Data for NaHO (Pbcm): minimum direct gap against biaxial strain in the (010) plane

The biaxial strain in the (010) plane at which the minimum direct gap of NaHO (Pbcm) comes to 3.42 eV, within 0.01 eV, is sought. Calculations were performed with PBE in VASP. All calculations were performed on structures previously relaxed with PBEsol. No settings other than -0.75, 0, +0.75 and +1.5 % were considered in the calculations.

The first run, at 0 %, gives 3.47 eV. As the value is too high and a single run gives no direction, a further run at +0.75 % is required. It gives 3.42 eV. The target 3.42 eV is thereby reached within the tolerance, and no further runs were made.